Searching among crystals of space group I-4m2 that contain phosphorus for a chosen volume per atom

The question here is which of 11 crystals of space group I-4m2 that contain phosphorus has a volume per atom of 31.26 Å³, to within 0.80 Å³. I calculated the volume per atom of the candidates one after another with LDA, using VASP.

For all candidates the mean atomic mass is available beforehand. I list it in the following table.

```
candidate   mean atomic mass (u)
Ga2InP3                     57.9
TaNbP2O8                    38.6
In3AsP2                     80.2
Al3As2P                     43.6
In3As2P                     87.5
In3Sb2P                    103.2
AlB2PN2                     17.9
Al3Sb2P                     59.2
Al5SbAs2P2                  46.8
In2BBi2P                   114.9
AlIn2Bi2P                  117.6
```

I chose candidates using a trend seen in earlier results for crystals of space group I-4m2 that contain phosphorus: those with a higher mean atomic mass mostly also have a larger volume per atom. I began with In3AsP2 and found a volume per atom of 25.67 Å³. With the result too low, I selected In2BBi2P, which has a higher mean atomic mass of 114.9 u. It yielded 26.98 Å³. The result lies below the target, which calls for a higher mean atomic mass. I took AlIn2Bi2P, at 117.6 u, and its calculation gave 30.78 Å³. This matches the target of 31.26 Å³ within the tolerance, so the search ended here after three runs.